This part of the report searches for the share of Se replaced by S that gives InSb3Te3Se3 (single layer) a lattice parameter a of 4.1717 Å, within 0.0040 Å, based on calculations with CHGNet 0.3.0 in the chgnet package. Only the settings 0, 33.3, 66.7 and 100 % were available for the runs.

Starting at 66.7 %, the calculation returns 4.1072 Å.

Because the value is too low and the direction is not yet known, the next run was made at 0 %, and it gives 4.1714 Å.

This value is sufficiently close to the target, and so no further runs were needed.